Tuning the mean nearest-neighbour distance of SiC (zinc blende) by pressure

The question is at which pressure the mean nearest-neighbour distance of SiC (zinc blende) reaches 1.880 Å, within 0.001 Å. Calculations with PBEsol in Quantum ESPRESSO answer it. Runs are available only at 0, 2, 4 and 8 GPa.

Starting at 8 GPa, the calculation gives 1.865 Å. So far the result is too low. Because pressure usually brings the atoms closer together, the search moved to 2 GPa. That run gave 1.881 Å. The search finished after two runs. The last result is within the tolerance. Between the runs, interpolation gives about 2.38 GPa for exactly 1.880 Å.